We search for the pressure that brings the density of TaNbC2 (P-6m2) to 9.43 g/cm³ ± 0.03 g/cm³. All runs use PBE in CP2K. The available settings are 0, 5, 10 and 20 GPa. No other settings can be run.

The first run, at 20 GPa, gives 10.12 g/cm³. The value so far is too high. Since pressure raises the density, the next setting is 10 GPa. It gives 9.80 g/cm³. A linear estimate from the last two runs puts the target near -1.6 GPa. We run at 0 GPa, the closest setting, and get 9.44 g/cm³. This value is within the tolerance of the target. The search took three runs in total.